# Biaxial strain in the (001) plane and the mean nearest-neighbour distance of ZrHfO4 (Pc)

The aim is to find the biaxial strain in the (001) plane at which the mean nearest-neighbour distance of ZrHfO4 (Pc) reaches 2.069 Å, within 0.001 Å. Calculations with PBE in SIESTA 5.4.2 are used to answer this. Calculations are available only at -1.5, -1, -0.5 and 0 %, so the question can be answered only for these settings.

For the first run, at 0 %, the value obtained is 2.074 Å. Given that stretching a crystal usually moves its atoms apart, and that the present value is too high, the setting -1 % follows. Its result is 2.069 Å. Since the target of 2.069 Å is met within the tolerance, the search stops here.